The volume per atom of BaSrHf2O6 (P4/mmm) as a function of biaxial strain in the (100) plane

At which biaxial strain in the (100) plane does BaSrHf2O6 (P4/mmm) have a volume per atom of 14.36 Å³, within 0.04 Å³? Calculations with PET-OMat-S in UPET 0.3.1 provide the answer. It is worth keeping in mind that the runs are limited to a fixed set of settings, namely -2, -1, 0, +1 and +2 %.

At 0 %, the starting point, the result is 14.50 Å³. As stretching a crystal usually gives it more volume, and the present value is too high, the search moves towards -2 %. With this setting we obtain 14.07 Å³.

Drawing a straight line through the last two results, we expect the target near -0.7 %. We run the closest available setting, -1 %, and obtain 14.28 Å³. No setting meets the tolerance. The target of 14.36 Å³ falls between the results for the neighbouring settings -1 % and 0 %, and there is no setting between these two to try. Of the two, -1 % comes closer, giving 14.28 Å³. Interpolating linearly, we would expect the target near -0.6 %.

The runs described above are listed in the next table in the order in which they were made.

\begin{tabular}{lr}
\hline
strain (\%) & volume per atom (Å³) \\
\hline
0 & 14.50 \\
-2 & 14.07 \\
-1 & 14.28 \\
\hline
\end{tabular}